## Biaxial strain in its plane required for a target ionisation energy in MoO3 (single layer)

A target ionisation energy of 8.447 eV, with a tolerance of 0.010 eV, is set for MoO3 (single layer). The required biaxial strain in its plane is located by calculations with PBE in ABINIT. The calculations were performed on structures relaxed in advance with PBEsol. No settings other than -1.2, 0, +1.2 and +2.4 % can be used for runs.

A first run is made at 0 % and gives 8.491 eV. A second run at +1.2 % is needed, because the first value is too high and one run gives no direction. It yields 8.562 eV. From a straight line through the two most recent results, the target is expected near -0.7 %. At -1.2 %, the closest available setting, 8.421 eV is obtained. The search ends without a setting being found. The results for -1.2 % and 0 %, which are neighbours among the available settings, enclose 8.447 eV, yet both lie outside the tolerance. -1.2 % comes closest, at 8.421 eV. By linear interpolation, 8.447 eV would be reached at about -0.8 %.